### Which strain along [1-100] under uniaxial stress brings SiO2 (P6_3/mmc) to the target volume per atom?

The aim is to find the strain along [1-100] under uniaxial stress at which SiO2 (P6_3/mmc) reaches a volume per atom of 16.714 Å³, to within 0.009 Å³. We use LDA calculations, run in SIESTA 5.4.2. Calculations are only available at the following settings: -3, -2, -1 and 0 %.

The first run, at −2 %, gives 16.773 Å³.

With the value too high at this point, the physics helps: stretching a crystal usually gives it more volume. Following that, the next setting is −3 %, which gave 16.712 Å³.

That falls within the tolerance, which finishes the search after two runs.

To hit 16.714 Å³ exactly, interpolation between the runs points to about −2.97 %.